The aim is to find the biaxial strain in the (0001) plane at which TiO (P-62m) attains a mean nearest-neighbour distance of 2.0227 Å, to within 0.0020 Å. Calculations with r2SCAN in the unnamed plane-wave code provide the answer. We restrict the runs to -1.5, -0.75, 0, +0.75 and +1.5 %, and no intermediate settings are computed.

The first run, at 0 %, gives 2.0076 Å.

The value so far is too low. Since stretching a crystal usually moves its atoms apart, the search moves to +1.5 %, which gives 2.0240 Å.

This is within the tolerance of the target value, so the search ends.